The task is to find, among 14 crystals that contain aluminium, a crystal whose elastic constant C12 is 40.83 GPa. A deviation of 4.00 GPa is allowed. The calculations use PBEsol in VASP 6.6.1, one crystal after another. Earlier calculations give the volume per atom of each candidate. They are listed below.

| candidate | structure | volume per atom (Å³) |
|---|---|---|
| TaAl5 | P6_322 | 15.99 |
| LiAlO2 | P4_12_12 | 10.48 |
| KAl2Ga | F-43m | 21.35 |
| AlFe3B | Pm-3m | 10.77 |
| AlInCO | P6_3mc | 12.30 |
| Al2BiAs | P-4m2 | 27.10 |
| AlCuAgPd | F-43m | 14.06 |
| AlAg | NiAs type | 16.25 |
| AlGa2P2N | I-4m2 | 16.95 |
| InAlN2 | P4/mmm | 10.72 |
| NaAlGe | half-Heusler | 20.94 |
| Zr3Al3Cu2Rh | P-62m | 16.49 |
| AlGaCo | half-Heusler | 14.55 |
| ScAlBi2O6 | P-6m2 | 13.67 |

Among crystals that contain aluminium, a larger volume per atom mostly goes with a lower elastic constant C12. This is known from earlier results, and it guides our choice.

For NaAlGe, the first candidate, we get 19.44 GPa. This is too low. So we pick a crystal with a smaller volume per atom: AlGa2P2N, with 16.95 Å³. It gives 42.56 GPa. So this is the crystal we wanted. The search took two runs.